This search looks for a minimum direct gap of 1.086 eV, within 0.060 eV, among 8 crystals of space group P6_3mc. Each candidate is calculated in turn, using PBE in FLEUR MaX-R8.1.

Each candidate's mean atomic mass is already known. It is listed below.

```
candidate,mean atomic mass (u)
Zn3Te2Se,88.39
ZnS,48.72
GeSiC2,31.18
MgCd2S3,57.55
NaSnP,57.56
Cd3Te2Se,111.90
VGaC2,36.17
K6HgTe4,85.96
```

For crystals of space group P6_3mc, earlier results link the two properties. Those with a higher mean atomic mass mostly have a smaller minimum direct gap. The next candidate is chosen on this basis.

First we calculate MgCd2S3. The minimum direct gap is 1.591 eV. This is too high. So a crystal with a higher mean atomic mass is next: K6HgTe4, with 85.96 u. It gives 1.323 eV. By a straight line through the last two points, the target lies at a mean atomic mass near 111.08 u. We pick Cd3Te2Se, with 111.90 u. It gives 0.263 eV. A straight line through the last two results points to a mean atomic mass of about 91.76 u. So Zn3Te2Se, with 88.39 u, is next. This gives 0.536 eV. After four runs, the search stopped without a hit. The expected range for the mean atomic mass is 85.96 u to 88.39 u. This follows from the results and the rule used to pick candidates. No untried candidate is inside this range. The best result was 1.323 eV, for K6HgTe4.